A crystal with the wanted longitudinal speed of sound among crystals that contain titanium

The question was which of these 11 crystals that contain titanium has a longitudinal speed of sound of 2.8 km/s, give or take 0.1 km/s. I ran the candidates one by one with MACE-MPA-0 in MACE. Here is the volume per atom of each candidate from earlier calculations.

| candidate | structure | volume per atom (Å³) |
|---|---|---|
| TiTaMoC3 | P3m1 | 10.59 |
| ZrTi2N3 | C2/c | 10.57 |
| Na4TiSnO6 | C2 | 12.05 |
| ZrTiVN3 | Imm2 | 10.27 |
| TiCrSiN | R3m | 11.41 |
| TiPtSn2Se8 | C2/m | 25.94 |
| TiTaCo | P3m1 | 14.74 |
| ZrTi2MoSi4 | C2/m | 15.95 |
| Sr3Ti2SnO9 | P-3m1 | 12.74 |
| Hf2Ti2VN5 | I4/mmm | 10.46 |
| TiSnO3 | Imma | 12.39 |

Earlier results for crystals that contain titanium show that those with a larger volume per atom mostly have a lower longitudinal speed of sound. I used that to pick the next candidate. The first candidate was TiCrSiN. Its longitudinal speed of sound came out at 6.7 km/s. The result was above the target. So I went to a larger volume per atom and chose TiPtSn2Se8 (25.94 Å³). That gave 2.8 km/s. That matches 2.8 km/s within the tolerance. This is the one. It took two runs.